Here we look for a crystal among 11 crystals of space group R3m that contain sulfur with a formation energy of −0.3633 eV/atom, within 0.0300 eV/atom, calculating the formation energy with r2SCAN+D4 in VASP 6.6.1 candidate by candidate. Earlier calculations already give the mean nearest-neighbour distance for every candidate, as listed here.

```
candidate     mean nearest-neighbour distance (Å)
CdHgSeS                                    2.5815
ZnCd2HgSe2S2                               2.4904
ZnCdSeS                                    2.4051
Zn4CdSe2S3                                 2.3738
Be4CdSe2S3                                 2.1785
Sb2TeSeS                                   2.8554
ZnIn2S4                                    2.4374
InBiS3                                     2.6609
BiSbTe2S                                   2.9280
Mg4CdSe2S3                                 2.4781
BiSbS3                                     2.7339
```

For crystals of space group R3m that contain sulfur, earlier results point to a simple pattern: the mean nearest-neighbour distance and the formation energy tend to rise together. A larger mean nearest-neighbour distance mostly means a higher formation energy, and the choice follows from that.

1. The search starts with Sb2TeSeS, which gives −0.2291 eV/atom.
2. That is above the target. Next comes BiSbS3, with a smaller mean nearest-neighbour distance of 2.7339 Å, and it gives −0.3796 eV/atom.

That is close enough to −0.3633 eV/atom, which makes this the crystal the search was after.